**Screening crystals of three elements for a target transverse speed of sound**

The question addressed is which of 10 crystals of three elements reaches a transverse speed of sound of 2.87 km/s, within 0.06 km/s. The transverse speed of sound is obtained candidate by candidate from PET-OMat-S+D3(BJ) calculations in UPET 0.3.1. Earlier calculations provide the volume per atom for every candidate, as given in the following table.

```
candidate,volume per atom (Å³)
Zn2TeSe (Pm),25.3
Cd4HgSe5 (Imm2),28.9
AlInP2 (P-4m2),22.7
Sb4Te5Se (Cm),30.9
Ga4InAs5 (I-4),24.0
AlInS3 (R3c),19.2
Y2InN3 (Immm),13.9
Cd4TeS3 (P-4m2),27.4
Mg3HgSe4 (P-43m),26.7
Zn3TeSe2 (I-4m2),24.5
```

The choice of candidates is guided by earlier results for crystals of three elements, in which a larger volume per atom mostly accompanies a lower transverse speed of sound.

The search begins with Cd4TeS3, which gives 1.64 km/s.

Since the result is too low, the search moves to a smaller volume per atom. The candidate AlInS3, whose volume per atom is 19.2 Å³, gives 2.86 km/s.

It is thus the crystal that was sought, and the search ends here.